Protocol: setting the minimum direct gap of SiO2 (P4_32_12) through the pressure

The question here is which pressure gives SiO2 (P4_32_12) a minimum direct gap of 7.54 eV, to within 0.02 eV. Calculations with HSEsol, run in VASP, are used to answer it. Lattice and atomic positions were taken from an earlier relaxation carried out with PBEsol. Calculations are available only at the following settings: 0, 2.5, 5, 7.5 and 10 GPa.

At 0 GPa, the starting point, the calculation gives 7.31 eV. At the outer end of the range, the first run fell short of the target. This leaves one direction open, and the protocol continues with 5 GPa. The value obtained there is 7.55 eV. That is within the tolerance, and no further run is needed. Interpolation between the calculated points suggests that 7.54 eV is met exactly at about 4.79 GPa.